This search targets a strain normal to the plane of −1.23 % (within 0.10 %) for BaHfFe2O6 (R3), varying the biaxial strain in the (10-10) plane. All runs use PBE in VASP. Runs can be performed at -2, -1, +1 and +2 %, but not at any intermediate setting.

Starting at +1 %, we obtain −0.65 %. Given that a crystal that is stretched in a plane usually gets thinner across it, we step from a result that is too high to +2 %. There we find −1.25 %. This matches the target of −1.23 % within the tolerance, so the search ends. By interpolation, the setting for exactly −1.23 % is close to +1.97 %.